This part concerns GeTe (single layer). Using PBE calculations in GPAW, I search for the share of Te replaced by S at which its ionisation energy is 4.44 eV, give or take 0.03 eV. I have set up calculations at 0, 16.7, 50, 83.3 and 100 % only. Settings between these values are not possible.

My first calculation was at 100 %. The result is 5.11 eV. Since the first value, taken at one end of the available settings, was too high, the remaining candidates all lie on a single side. Next comes 50 %, and it gives 4.46 eV. That is close enough to the target of 4.44 eV, and the search ends here.